We seek the share of Te replaced by S at which MgTe (wurtzite) has a transverse speed of sound of 1.742 km/s, within 0.040 km/s. The answer comes from PET-OMAD-S calculations in UPET 0.3.1. The calculations can be done at 0, 25, 50, 75 and 100 % only.

A first run at 75 % gives 2.367 km/s. This lies above the target. To learn which way to go, a second run follows at 100 %. It yields 2.725 km/s. The last two runs define a straight line. It meets the target near 31 %. The nearest setting we can use is 25 %, which gives 1.839 km/s.

The last step went the right way but not far enough. So the next run is at 0 %, further on. It gives 1.740 km/s. The search ends here. The setting 0 % gives 1.740 km/s, which meets the target. Interpolation between the runs puts an exact value of 1.742 km/s near 0.5 %.